Screening crystals of space group Cmc2_1 for a target minimum direct gap

We are given 12 crystals of space group Cmc2_1 and wish to find one whose minimum direct gap lies within 0.1 eV of 0.6 eV. The minimum direct gap is computed for a single candidate at a time, with PBEsol in SIESTA 5.4.2.

The table below gives the formation energy of each candidate, taken from earlier calculations.

```
candidate,formation energy (eV/atom)
Na2S3,-0.772
Li2S3,-0.788
Mg2HgSe2S,-0.958
Mg2ZnSe2S,-1.090
Mg2CdSe2S,-1.063
ZnGeO2,-1.270
TaAlO4,-2.823
Mg3Se2S,-1.314
Na2Se3,-0.690
Na2GeO3,-1.818
MgGeO2,-1.821
GePbO2,-1.132
```

Earlier results for crystals of space group Cmc2_1 show that those with a higher formation energy mostly have a smaller minimum direct gap. We use this to guide the choice.

For the first candidate, GePbO2, we obtain a minimum direct gap of 1.4 eV. To bring the value down, we move to Na2Se3, whose formation energy of −0.690 eV/atom is higher. Its result is 0.6 eV. This is the crystal that meets the target of 0.6 eV, and we stop after two runs.